We want the maximum zone-centre phonon frequency without LO shift of Zr2SN2 (P-3m1) to be 584 cm⁻¹, within 1 cm⁻¹, and vary the biaxial strain in the (11-20) plane to get there. The calculations use PET-OMat-S+D3(BJ) in UPET. Only the following settings can be run: -2.4, -1.2, 0, +1.2 and +2.4 %.

We start at 0 % and obtain 590 cm⁻¹. That is higher than wanted, but from one run the direction is unclear. A run at +2.4 % gives 577 cm⁻¹. A straight line through the last two runs reaches the target at about +1.1 %. The nearest available setting is +1.2 %, which gives 584 cm⁻¹. With this, the target 584 cm⁻¹ is met within the tolerance. The search is complete.